Question: which of 12 crystals of space group R-3m has a Debye temperature of 355.35 K, within 8.00 K? The Debye temperature is calculated with EAM in LAMMPS, one candidate at a time. Known mean atomic mass of the candidates:

```json
[
  {"candidate": "Cu3Pb", "mean atomic mass (u)": 99.46},
  {"candidate": "Cu3Ag2", "mean atomic mass (u)": 81.28},
  {"candidate": "CoNi2Cu", "mean atomic mass (u)": 59.97},
  {"candidate": "CoNiCu2", "mean atomic mass (u)": 61.18},
  {"candidate": "ZrAg", "mean atomic mass (u)": 99.55},
  {"candidate": "CuAg", "mean atomic mass (u)": 85.71},
  {"candidate": "Fe2NiPt", "mean atomic mass (u)": 91.37},
  {"candidate": "Ag4Pt", "mean atomic mass (u)": 125.31},
  {"candidate": "CoNi3Pd4", "mean atomic mass (u)": 82.59},
  {"candidate": "Fe4Pd3", "mean atomic mass (u)": 77.52},
  {"candidate": "Co4Ag3Pd", "mean atomic mass (u)": 83.22},
  {"candidate": "Ni5Cu3", "mean atomic mass (u)": 60.51}
]
```

The choice is guided by earlier results for crystals of space group R-3m: a higher mean atomic mass has mostly come with a lower Debye temperature. The first candidate, CoNi3Pd4, gives 319.41 K. To go up, the next choice is Fe4Pd3, whose mean atomic mass of 77.52 u is lower. It gives 320.17 K. The result is too low. Next comes Ni5Cu3, whose mean atomic mass is lower (60.51 u). It gives 440.56 K. The result is too high. Next comes CoNiCu2, whose mean atomic mass is higher (61.18 u). It gives 407.66 K. Search closed without a match. The results so far and the search rule place the wanted crystal at a mean atomic mass between 61.18 u and 77.52 u, but none of the untried candidates falls in that range. The closest result was that of Fe4Pd3, at 320.17 K.